We want the biaxial strain in the (010) plane at which Al3In5N8 (C2/m) has a minimum direct gap of 1.06 eV, to within 0.01 eV. To find it we run LDA in CP2K at several settings. Before these calculations, all structures had been relaxed with r2SCAN. Runs are possible only at -0.5, 0, +0.5 and +1 %.

We start at 0 % and get 1.22 eV. Too high, but one point says nothing about the direction. A second run at -0.5 % gives 1.27 eV. Wrong direction. So we turn around and try +0.5 %, which gives 1.15 eV. The linear estimate from the two latest results is about +1.25 %. At +1 %, the nearest available setting, the result is 1.06 eV. This is within the tolerance, and the search is complete after four runs.